The task is to find a crystal with a density of 7.96 g/cm³, within 0.30 g/cm³, among 12 crystals that contain iron. Calculations run one by one with r2SCAN in GPAW 26.7.0. The table lists the mean atomic mass of all candidates, known beforehand.

```json
[
  {"candidate": "TaFeBi (half-Heusler)", "mean atomic mass (u)": 149},
  {"candidate": "FeSe (rock salt)", "mean atomic mass (u)": 67},
  {"candidate": "FeNi3 (Cu3Au type)", "mean atomic mass (u)": 58},
  {"candidate": "FeCoNi2B4 (Pm)", "mean atomic mass (u)": 34},
  {"candidate": "FeCoB (Fmmm)", "mean atomic mass (u)": 42},
  {"candidate": "Fe2Ni (antifluorite)", "mean atomic mass (u)": 57},
  {"candidate": "TaVFe2O8 (Amm2)", "mean atomic mass (u)": 39},
  {"candidate": "FeRe2B2 (P4/mbm)", "mean atomic mass (u)": 90},
  {"candidate": "KFeF3 (P4/mmm)", "mean atomic mass (u)": 30},
  {"candidate": "LaFeO3 (cubic perovskite)", "mean atomic mass (u)": 49},
  {"candidate": "Fe8Ni3Pt (P-3m1)", "mean atomic mass (u)": 68},
  {"candidate": "FeCu2 (fluorite)", "mean atomic mass (u)": 61}
]
```

The search relies on earlier results for crystals that contain iron. In these, the density is mostly higher where the mean atomic mass is higher. First: TaVFe2O8. Result: 5.24 g/cm³. Too low. So the next pick has a higher mean atomic mass. Fe8Ni3Pt, with 68 u, gives 9.23 g/cm³. A straight line through the last two results puts the target at a mean atomic mass of about 59 u. FeNi3 comes nearest among those left, at 58 u. It gives 8.83 g/cm³. Too high. So the next pick has a lower mean atomic mass. FeCoB, with 42 u, gives 7.83 g/cm³. This is the crystal the search was for. The search ends.